Using PET-OMat-S in UPET, the shear modulus is calculated candidate by candidate until one of the 12 crystals that contain zinc comes within 2 GPa of 59 GPa.

The table below lists the formation energy of each candidate, taken from earlier calculations.

| candidate | formation energy (eV/atom) |
|---|---|
| ZnCd2Hg3Te6 (P3m1) | -0.301 |
| MgZnSe2 (P3m1) | -0.967 |
| ZnNiSb2 (P-3m1) | -0.135 |
| Ti2ZnSi (Pmmm) | -0.421 |
| ZnFe2Co (P4/mmm) | -0.001 |
| Mn6ZnAgC2 (P4/mmm) | -0.013 |
| Zn2In2Se3S (P4/mmm) | -0.409 |
| Zn3TeS2 (I-4m2) | -0.654 |
| ZnTl2Cl4 (P2_1) | -1.278 |
| Mg6Zn2BN (P4/mmm) | -0.042 |
| Zn2Ge2SbP3 (C2) | -0.133 |
| MgZnCd6Se5S3 (Cm) | -0.720 |

Among crystals that contain zinc, a higher formation energy has mostly gone with a higher shear modulus in earlier results, and the search uses this as a guide. Starting with Zn2In2Se3S, the calculation gives 28 GPa. With the result too low, ZnFe2Co follows, having a higher formation energy of -0.001 eV/atom. It gives 60 GPa. That makes it the crystal sought, and the search stops after two runs.